optB88-vdW calculations in VASP are used to find, among 13 crystals of three elements, one with a density of states at the Fermi level of 0.869 states/eV per atom. A result within 0.030 states/eV per atom counts as a match. Candidates are calculated one by one. Before these calculations, each structure had been relaxed with PBEsol. The table below gives the known mean atomic mass of every candidate.

| candidate | structure | mean atomic mass (u) |
|---|---|---|
| MnCoNi6 | P4/mmm | 58.3 |
| TiNbS4 | Cmmm | 44.8 |
| AgAuHg2 | Pmm2 | 176.5 |
| TiNbSe4 | Cmmm | 76.1 |
| ZrMoP | P-62m | 72.7 |
| Cd2AgAu | Pmm2 | 132.4 |
| HfMoP | P-62m | 101.8 |
| Mg2AgAu | P4/mmm | 88.4 |
| TiNbO4 | Cmmm | 34.1 |
| Al2BiP | R-3m | 73.5 |
| RuMoP | P-62m | 76.0 |
| Zn2AgAu | P4/mmm | 108.9 |
| NiMoP | P-62m | 61.9 |

Earlier results for crystals of three elements show that a higher mean atomic mass mostly goes with a lower density of states at the Fermi level. This guides the choice of candidates.

1. The search starts with MnCoNi6. The result is 1.247 states/eV per atom.
2. This is too high. A crystal with a higher mean atomic mass is next: Zn2AgAu, with 108.9 u. It gives 0.234 states/eV per atom.
3. The last two points, joined by a straight line, reach the target near a mean atomic mass of 77.2 u. TiNbSe4 is the nearest candidate left (76.1 u). It gives 0.529 states/eV per atom.
4. The result is below the target. The next candidate should have a lower mean atomic mass. NiMoP, at 61.9 u, gives 0.890 states/eV per atom.

This crystal is the match. The search took four runs.